Here the question is which of 12 crystals of space group R3m that contain phosphorus gives a maximum zone-centre phonon frequency without LO shift of 321.2 cm⁻¹. A deviation of 4.0 cm⁻¹ is allowed. The maximum zone-centre phonon frequency without LO shift is calculated candidate by candidate, using PET-MAD-S 1.6+D3(BJ) in UPET. The mean atomic mass is already available for all candidates. The table gives it.

```
candidate    mean atomic mass (u)
Ga3In2As4P                   76.9
AlGa3In3P7                   57.0
In5Sb3P2                    100.1
Ga5AsP4                      54.7
Al5Sb2P3                     47.1
B7Sb4P3                      46.8
Ga5Sb2P3                     68.5
AlGaSbP                      62.4
AlGa4P5                      46.1
Al2GaIn2P5                   50.8
Al7Sb4P3                     54.9
Al2Ga5As5P2                  59.9
```

The choice is guided by earlier results. In crystals of space group R3m that contain phosphorus, the mean atomic mass and the maximum zone-centre phonon frequency without LO shift mostly move in opposite directions. A higher mean atomic mass points to a lower maximum zone-centre phonon frequency without LO shift. The first calculation is for Al7Sb4P3. It gives a maximum zone-centre phonon frequency without LO shift of 440.7 cm⁻¹. This lies above the target. A higher mean atomic mass should help. Ga3In2As4P is taken next, with a mean atomic mass of 76.9 u. The result is 358.4 cm⁻¹. Too high. The next candidate needs a higher mean atomic mass. That is In5Sb3P2, at 100.1 u. Its result is 321.4 cm⁻¹. The value lies within the tolerance. The crystal we wanted has been found.